For ZrRuAs (P-62m), we search for the strain along [1-100] under uniaxial stress that gives a transverse strain of -0.691 %, within 0.070 %. Each run uses PET-OMat-S in UPET 0.3.1. Only -2, -1, +1 and +2 % are available as settings for the runs.

We start at +1 % and get -0.352 %. The current value is too high. Physics tells us that a crystal that is stretched in one direction usually shrinks across it. On that basis we pick +2 % next and get -0.668 %. With -0.668 % at +2 %, the search ends after two runs.